### The bulk modulus of crystals that contain indium: selection of a crystal with the wanted value

Among 12 crystals that contain indium, one with a bulk modulus of 201 GPa within 6 GPa is searched for. Each candidate is calculated in turn with PET-OMat-S using UPET. From previous calculations, the formation energy is available for each candidate. These values are given below.

```
candidate     structure  formation energy (eV/atom)
In2Cu2Bi           P3m1                        0.11
Al2In2CoAu         R-3m                       -0.23
ScAlIn2N4          Fmmm                       -0.55
InAuTe2            P3m1                       -0.22
ScGaInN3           C2/c                       -0.51
ScInN2           P4/nmm                       -0.82
Sc2Al2GaInN6         C2                       -0.93
InSb               Immm                        0.00
GaIn2N3              Cm                       -0.12
Sc2Al2InN5          R3m                       -1.13
In2Au2SbAs2P       Pmm2                        0.03
Ti2InCN2             Cm                       -0.63
```

Among crystals that contain indium, a higher formation energy has mostly been found together with a lower bulk modulus in earlier calculations, and the search is guided accordingly.

First, ScAlIn2N4 is calculated. Its bulk modulus is 176 GPa. The result is too low. Ti2InCN2, whose formation energy is lower at -0.63 eV/atom, follows and gives 198 GPa. This matches 201 GPa within the tolerance, so the search is concluded with this crystal.